## Step by step: reaching a chosen mean nearest-neighbour distance in Pd4SiGe3 (Pm) by changing the pressure

Using r2SCAN in VASP 6.6.1, we calculate the mean nearest-neighbour distance of Pd4SiGe3 (Pm) at several settings of the pressure, looking for the one that gives 2.467 Å within 0.003 Å. Runs are available at 0, 5, 10 and 20 GPa and at no other settings.

A first calculation at 0 GPa yields 2.480 Å. The value so far is too high. We know that pressure usually brings the atoms closer together, so the next setting to try is 10 GPa. It gives 2.452 Å. From a linear estimate through the last two runs we get about 4.6 GPa, so we run at the nearest available setting, 5 GPa. It gives 2.465 Å. That is within the tolerance, and no further runs are needed.